## Which of the films that contain silicon has the wanted electron affinity

Among 9 films that contain silicon, we look for one with an electron affinity of 3.278 eV ± 0.100 eV. Candidates are calculated one by one with r2SCAN in VASP. Earlier calculations give the band gap of each candidate:

```
candidate	crystal structure	film	band gap (eV)
WSiC2(11-20)	R3m	6.2 Å	0.2
LiSi2N3(110)	Cmc2_1	9.2 Å	4.2
SiGe5(100)	I-4m2	4.0 Å, H-capped	2.3
MgSiO3(0001)	R-3	13.7 Å	4.6
SiSn(0001)	P-6m2	13.9 Å, H-capped	0.5
Rb2SiI5Br(100)	I4mm	3.9 Å	1.3
SiN2(110)	Pa-3	6.3 Å	0.9
ZnSiP2(110)	I-42d	9.5 Å	1.2
Si3As3N(0001)	P6_3/m	3.8 Å	2.4
```

Since earlier results for films that contain silicon mostly pair a larger band gap with a smaller electron affinity, the search is guided by the band gap. First candidate: LiSi2N3(110), with 1.495 eV. The result is below the target. A smaller band gap is needed, so SiGe5(100) (2.3 eV) comes next and gives 2.797 eV. The last two results give a linear estimate of about 1.6 eV for the band gap. Among the rest, Rb2SiI5Br(100) (1.3 eV) is nearest. It gives 4.477 eV. All three runs are done, and none gives the wanted crystal. By the search rule and the results, its band gap should be between 1.3 eV and 2.3 eV, but no untried candidate falls there. The closest result was 2.797 eV, for SiGe5(100).